Identifying a crystal of suitable Debye temperature among crystals of space group P2/m

To find a Debye temperature of 410 K within 10 K among 15 crystals of space group P2/m, the candidates are calculated one by one with PET-OMat-S in UPET.

The following table reports the mean nearest-neighbour distance of each candidate from earlier calculations.

```
candidate	mean nearest-neighbour distance (Å)
Fe2Co2NiPd3	2.5740
NaNbCrS4	2.4875
Al7Co	2.6636
ZrW2Mo	2.7721
AlCo3Ni4	2.4484
HfNb2VN4	2.1744
CaY2Se4	2.8710
SrEuMg4Sb4	2.9828
CrMoSb4	2.7214
Ti2NbCo4Ag	2.4891
Co5Pt	2.4882
CoNiW2Si8	2.3332
TiNb3O8	2.0215
MnFe2Co	2.4404
Fe2Ni8PdPt	2.4968
```

Within crystals of space group P2/m, earlier results link a larger mean nearest-neighbour distance to a smaller value of Debye temperature in most cases. The candidates are chosen accordingly.

The calculation for SrEuMg4Sb4, taken first, yields 251 K. This result is too low, so the next candidate has a smaller mean nearest-neighbour distance: Al7Co, with 2.6636 Å. It gives 366 K. From a linear estimate, the target corresponds to a mean nearest-neighbour distance of about 2.5415 Å. The search continues with Fe2Co2NiPd3, whose mean nearest-neighbour distance of 2.5740 Å is nearest, and obtains 398 K. The last two results, joined by a straight line, point to a mean nearest-neighbour distance of about 2.5404 Å. Fe2Ni8PdPt, with 2.4968 Å, is the closest remaining candidate and gives 412 K. This crystal matches the target 410 K, so the search stops here after four runs.